**Finding a target formation energy among crystals that contain sodium**

To find a crystal with a formation energy of -0.755 eV/atom, within 0.100 eV/atom, candidates from a set of 12 crystals that contain sodium are calculated one by one. The calculations use PBE in the unnamed plane-wave code.

The following table collects the volume per atom of the candidates, as found in earlier calculations.

| candidate | structure | volume per atom (Å³) |
|---|---|---|
| NaBi | P4/mmm | 29.146 |
| Na3SbSe2S2 | Fmm2 | 25.870 |
| NaLiTa2O6 | R32 | 11.575 |
| NaTa3Zn2O10 | P4/mmm | 14.277 |
| NaW2S4 | P2/m | 19.605 |
| NaCuCl2 | P3m1 | 24.319 |
| NaHClF | R3m | 19.077 |
| NaAu7O4 | C2/m | 18.501 |
| NaSr2Ta3O10 | P4/mmm | 14.875 |
| Na2AgF4 | Cmmm | 16.130 |
| NaCa2Ta3O10 | P4/mmm | 14.495 |
| Na4CrPtF12 | R-3m | 14.060 |

The choice of candidates is guided by earlier results for crystals that contain sodium. In these, a larger volume per atom has mostly come with a higher formation energy.

First, NaSr2Ta3O10 is calculated. Its formation energy is -2.853 eV/atom. Too low, so the next choice is Na3SbSe2S2, whose volume per atom is larger (25.870 Å³). The result is -0.753 eV/atom. With this result the search is complete. It took two runs in total.